The question is which of 10 crystals that contain barium has a minimum direct gap of 3.397 eV, to within 0.100 eV. To answer it, we calculate the minimum direct gap candidate by candidate, using PBEsol in ABINIT 10.8.3.

Earlier calculations give us the formation energy of every candidate, listed here:

```
candidate	structure	formation energy (eV/atom)
BaZrAl2O6	P4/mmm	-2.98
Ba2SrZr3O9	Cmmm	-3.36
BaZn2AsP	P3m1	-0.64
Ba2SrTi3O9	Cmmm	-3.23
Ba2ZrPbO6	P4/mmm	-2.54
BaTi2PbO6	P4/mmm	-2.80
Ba2ZnMoO6	Fm-3m	-2.43
BaCaTi2O6	Pm	-3.20
Ba2SrHf3O9	Cmmm	-3.44
Ba3SeO2	I4/mmm	-2.16
```

Here is a helpful pattern from earlier results: among crystals that contain barium, the minimum direct gap mostly falls as the formation energy rises. So we let the formation energy guide our choice.

We begin with BaZrAl2O6, and the result is 2.123 eV.

Since the result is too low, the next candidate should have a lower formation energy. We take Ba2SrHf3O9 (−3.44 eV/atom) and get 3.806 eV.

With a straight line through the last two results, the target should be at a formation energy of about −3.33 eV/atom. Nearest to that among the rest is Ba2SrZr3O9, at −3.36 eV/atom, which gives 3.412 eV.

This crystal matches the target of 3.397 eV, so we are done after three runs.